The task is to find the strain along [1-100] under uniaxial stress at which the transverse strain of TiVCN (R3m) reaches 0.286 %, within 0.060 %. Calculations with GFN1-xTB in tblite answer it. Settings are fixed in advance. They are -2, -1, +1 and +2 %, and runs are possible at these only.

First run: at -2 %, the value is 0.612 %.

So far the result is too high. Since a crystal that is stretched in one direction usually shrinks across it, the search moves to -1 %. That run gives 0.304 %. This is within the tolerance. The search ends.